# Which of the crystals that contain vanadium has the wanted formation energy

Here I look among 11 crystals that contain vanadium for one with a formation energy of −0.476 eV/atom within 0.090 eV/atom, calculating each candidate in turn with r2SCAN in VASP. For each candidate I already know the mean nearest-neighbour distance from earlier calculations:

| candidate | mean nearest-neighbour distance (Å) |
|---|---|
| Nb2VSi5Ge (I4mm) | 2.63 |
| Ta3Nb2VN6 (P3) | 2.07 |
| ZrV4N5 (Immm) | 2.04 |
| NbV2SnO8 (Immm) | 1.97 |
| VBeAg2Se4 (I-4) | 2.35 |
| V3Pb (P6_3/mmc) | 2.59 |
| Cs2BaV4O12 (P4/mmm) | 1.91 |
| NbVAg2O6 (Fm-3m) | 2.06 |
| HfVIr6 (Fm-3m) | 2.74 |
| V3Re (P4/mmm) | 2.60 |
| V2Mn2O7 (C2/m) | 1.79 |

In earlier results for crystals that contain vanadium, the formation energy is mostly higher when the mean nearest-neighbour distance is larger. This tells me which candidate to try.

First I calculate Ta3Nb2VN6: −1.328 eV/atom. The value is too low, so the next candidate is VBeAg2Se4, with a larger mean nearest-neighbour distance of 2.35 Å. It yields −0.530 eV/atom. This crystal meets the requirement, and the search ends.